In this example we search for a value of the biaxial strain in the (0001) plane. At that value, the in-plane stress of YBe2N2Cl (P-6m2) should be -5.959 GPa, give or take 0.500 GPa. We use PET-OMat-S in UPET for every run. Keep in mind that only a few settings are available. They are -1.6, -0.8, +0.8 and +1.6 %.

We begin at +1.6 %. The first run gives 5.021 GPa.

The current value is too high. Here the physics helps, since more stretching needs more tensile stress. The next setting is therefore +0.8 %. It gives 2.539 GPa.

Let us use a straight line through the last two results. It suggests about -1.94 %. The closest setting we can run is -1.6 %. The result there is -5.675 GPa.

This value lies within the tolerance. The search ends after three runs.